Calculations with PBEsol in FLEUR, one candidate at a time, are used to find which of 8 crystals that contain caesium has a minimum direct gap of 3.4 eV, within 0.2 eV. These calculations start from structures that had already been relaxed with LDA.

The table below lists the candidates with their mean atomic mass, which is already known.

| candidate | mean atomic mass (u) |
|---|---|
| Cs2Te (P6_3/mmc) | 131.1 |
| CsPbBr3 (I4/mcm) | 116.0 |
| CsCaH3 (cubic perovskite) | 35.2 |
| CsPbBr3 (cubic perovskite) | 116.0 |
| Cs2NaYF6 (Fm-3m) | 49.2 |
| CsPbBr2Cl (P4/mmm) | 107.1 |
| Cs2LiYF6 (Fm-3m) | 47.6 |
| Cs2KYF6 (Fm-3m) | 50.8 |

Earlier calculations on crystals that contain caesium show that the minimum direct gap mostly decreases as the mean atomic mass increases. This rule, which we apply only to crystals that contain caesium, guides the choice.

The first candidate is Cs2NaYF6, and its minimum direct gap comes out as 7.5 eV. This is too high, so we turn to a crystal with a higher mean atomic mass: CsPbBr2Cl, with 107.1 u. It gives 1.3 eV. We are below the target, so we move to Cs2KYF6, with a lower mean atomic mass of 50.8 u. Its result is 7.0 eV. After three runs, the search ends without finding the crystal. The rule we followed and the values already computed point to a mean atomic mass somewhere between 50.8 u and 107.1 u. None of the remaining candidates lies in that window. Of all the results, that of CsPbBr2Cl came closest, at 1.3 eV.